To find out at which pressure the shear modulus of CaMgC2O6 (R-3) equals 54.5 GPa within 0.4 GPa, a series of PBEsol runs was made in VASP. Keep in mind that results exist only at 0, 4, 8 and 12 GPa.

At 0 GPa, the first result is 45.9 GPa.

At the end of the range, the first run gave a value that is too low. That leaves settings on one side only. Next is 4 GPa, which gives 49.2 GPa.

Drawing a straight line through the last two results puts the target near 10.4 GPa. The nearest setting we can use is 12 GPa, with a result of 54.2 GPa.

That is within the tolerance, so the search stops here.

For reference, this is the full set of runs, in the order in which we made them.

```
pressure (GPa)  shear modulus (GPa)
0                              45.9
4                              49.2
12                             54.2
```